I searched for the biaxial strain in the (001) plane that gives MnFe3Ni4 (P2/m) a strain normal to the plane of −0.9 %, accepting a deviation of 0.1 %. All runs used CHGNet 0.3.0 with the chgnet package. The available settings are limited to -1.5, -0.75, +0.75 and +1.5 %, so the answer has to be taken from among these.

At −0.75 %, the calculation gives 0.4 %. At this point the result is too high. It is known that a crystal that is stretched in a plane usually gets thinner across it, so the search moves to +0.75 %. This gives −0.5 %. A straight line through the last two runs reaches the target at about +1.42 %. The nearest available setting is +1.5 %, which gave −1.0 %. That is close enough to the target of −0.9 %, and the search concludes after three runs.

For reference, the table below lists all runs described above, in the order in which they were made.

| strain (%) | normal strain (%) |
|---|---|
| −0.75 | 0.4 |
| 0.75 | −0.5 |
| 1.5 | −1.0 |